# Finding the strain along [0001] under uniaxial stress that gives Y2InN3 (P-3m1) the wanted volume per atom

The question here is what strain along [0001] under uniaxial stress brings the volume per atom of Y2InN3 (P-3m1) to 14.07 Å³, to within 0.02 Å³. Calculations with PBE in Quantum ESPRESSO answer it. The settings we could run are -2, -1, 0, +1 and +2 %. Nothing in between was computed.

Run 1 at 0 % comes out at 14.16 Å³.

Stretching a crystal usually gives it more volume. Given that the value is too high, -2 % is the sensible next setting, and it gives 14.00 Å³.

The last two runs, joined by a straight line, hit the target at roughly -1.1 %. -1 % is the nearest setting I can use, and it gives 14.07 Å³.

That is within the tolerance, so the search stops here.

Here are all the runs described above, in the order they were made.

```
strain (%)  volume per atom (Å³)
0                          14.16
-2                         14.00
-1                         14.07
```